# TaNbS5 (Amm2): finding the right pressure for a target mean nearest-neighbour distance

What pressure puts the mean nearest-neighbour distance of TaNbS5 (Amm2) at 2.3473 Å? Within 0.0020 Å is good enough. We try settings one by one with PET-OMat-S in UPET. Runs are possible at 0, 1.5, 3 and 6 GPa. That's the full list.

At 1.5 GPa, the result is 2.3779 Å. That's our starting point.

The last value was too high. We know pressure usually brings the atoms closer together. That tells us the side to search. 6 GPa is next, and it gives 2.3473 Å.

That is within the tolerance. We stop here.